Calculations with SCAN, carried out in VASP 6.6.1, are used to find the biaxial strain in the (001) plane that brings the in-plane stress of MgZnO2 (P-4m2) to 1.92 GPa, within 0.20 GPa. The data cover the settings -2, -1, +1 and +2 % and no others.

A first calculation at -2 % returns -2.33 GPa. At this point the value is too low. From physics, more stretching needs more tensile stress, so +1 % comes next, with a result of 0.96 GPa. A straight line through the last two runs reaches the target at about +1.9 %. The nearest available setting is +2 %, which gives 1.90 GPa. That result meets the target of 1.92 GPa within the tolerance, so no further runs are needed.